The basal-plane lattice thermal conductivity at 300 K of InAlN2 (R3m) as a function of biaxial strain in the (0001) plane

We ask at which biaxial strain in the (0001) plane the basal-plane lattice thermal conductivity at 300 K of InAlN2 (R3m) reaches 95.4 W/(m K), within 2.0 W/(m K), and answer with PBEsol calculations in VASP. Runs are available at -1.6, -0.8, 0, +0.8 and +1.6 % and at no other setting.

At 0 %, the first calculation yields 87.9 W/(m K). Too low so far. Lacking a direction from a single run, we calculate at +1.6 % and obtain 70.7 W/(m K).

The last two runs define a straight line that hits the target at about -0.70 %. We calculate at the nearest available setting, -0.8 %, which gives 96.7 W/(m K). That meets the target of 95.4 W/(m K) within the tolerance, and the search stops after three runs.